We want the band gap of Ge4Te3Se (Pm) to be 0.326 eV, within 0.007 eV. The question is which strain along [100] under uniaxial stress gives this. Calculations with r2SCAN+rVV10 in VASP 6.6.1 answer it. The allowed settings are -1.6, -0.8, 0, +0.8 and +1.6 %. We cannot run a calculation at any other setting.

The first run is at +0.8 %. It gives 0.284 eV.

Too low. With one point we cannot tell which way to move. So we try 0 %. The result is 0.323 eV. This is within the tolerance, so the search ends.